Target density of CdSnO3 (R32) via control of biaxial strain in the (11-20) plane

Objective: find the biaxial strain in the (11-20) plane at which the density of CdSnO3 (R32) reaches 6.736 g/cm³ within 0.010 g/cm³. Each run is a PBE calculation in VASP. Runs are available only at the following settings: 0, +1, +2 and +3 %.

The first run is made at +1 % and gives 6.804 g/cm³.

As stretching a crystal usually lowers its density, a value that is too high indicates on which side to continue. The next run uses +2 % and yields 6.739 g/cm³. This is within the tolerance, and the search ends.